Calculations with GFN1-xTB in tblite 0.8.0 are used to find the strain along [001] under uniaxial stress for which Sn (Ia-3) attains a uniaxial stress of 0.3 GPa, to within 0.1 GPa. The settings considered here are restricted to -2, -1, +1 and +2 %.

At +2 %, a value of 0.6 GPa is obtained. It is known that more stretching needs more tensile stress. With the current value too high, the calculation was therefore repeated at −1 %, which yielded −0.2 GPa. A straight line through the last two runs reaches the target at about +0.9 %. The nearest available setting, +1 %, gives 0.3 GPa. The target is thus reached within the tolerance, and the search was completed after three runs.